# Control of the volume per atom of TaSe2 (CdI2 type) by way of the biaxial strain in the (0001) plane

This search looks for the biaxial strain in the (0001) plane at which the volume per atom of TaSe2 (CdI2 type) equals 21.4 Å³, with a tolerance of 0.1 Å³. The calculations are done with rev-vdW-DF2 in VASP 6.6.1. The accessible settings are limited to -2, -1, 0, +1 and +2 %.

The first run, at +1 %, gives 22.1 Å³. The current result is too high, and stretching a crystal usually gives it more volume. This points to 0 % as the next setting. The run there gives 21.8 Å³.

A linear estimate from the last two results puts the target near -1.3 %. The closest setting available, -1 %, gives 21.5 Å³. The search ends here, after three runs. The result is within the tolerance.